The search concerns Ca3WO6 (R-3) and asks which pressure brings its density to 4.91 g/cm³, within 0.03 g/cm³. The answer is obtained from SevenNet-l3i5 calculations in SevenNet 0.13.0. Calculations are available only at 0, 4, 8 and 16 GPa.

A first calculation at 0 GPa yields 4.61 g/cm³. So far the result is too low. It is known that pressure raises the density. The search therefore moves to 8 GPa, and the result there is 4.92 g/cm³. The value is thus close enough to the target of 4.91 g/cm³, and the search concludes. Interpolated between the calculated points, exactly 4.91 g/cm³ would be attained at about 7.74 GPa.